Target: a shear modulus of 41 GPa, within 4 GPa, among 14 crystals of space group Pmm2. Calculations are PET-OMAD-S in UPET, one candidate per run. The volume per atom for every candidate is known from previous runs. Here they are:

```json
[
  {"candidate": "AlIn3Sb3As", "volume per atom (Å³)": 31.5},
  {"candidate": "GePb6C5", "volume per atom (Å³)": 20.1},
  {"candidate": "GeSn2Pb5", "volume per atom (Å³)": 37.1},
  {"candidate": "Sc5Nb", "volume per atom (Å³)": 21.8},
  {"candidate": "Si2SnC", "volume per atom (Å³)": 17.4},
  {"candidate": "GaIn3Sb3P", "volume per atom (Å³)": 30.6},
  {"candidate": "W5MoN6", "volume per atom (Å³)": 10.1},
  {"candidate": "TiWSiGe", "volume per atom (Å³)": 14.8},
  {"candidate": "Ta5NbN6", "volume per atom (Å³)": 10.6},
  {"candidate": "Si11Ge", "volume per atom (Å³)": 20.2},
  {"candidate": "Si5Sn3", "volume per atom (Å³)": 24.9},
  {"candidate": "Ge5Sn7", "volume per atom (Å³)": 29.6},
  {"candidate": "Al4As3P", "volume per atom (Å³)": 22.2},
  {"candidate": "Al2InBSb4", "volume per atom (Å³)": 27.0}
]
```

Earlier results for crystals of space group Pmm2 show that those with a larger volume per atom mostly have a lower shear modulus. I use this to choose the next candidate.

Candidate 1 is Al2InBSb4. Result: 27 GPa. Below target. Next candidate: Si5Sn3, volume per atom 24.9 Å³, which is smaller. It gives 29 GPa. Linear estimate: volume per atom about 12.3 Å³. Nearest remaining: Ta5NbN6, 10.6 Å³. Result: 199 GPa. A straight line through the last two results puts the target at a volume per atom of about 23.9 Å³. Among those left, Al4As3P comes nearest (22.2 Å³), and it gives 37 GPa. Good enough: this crystal meets the target, and it took four runs.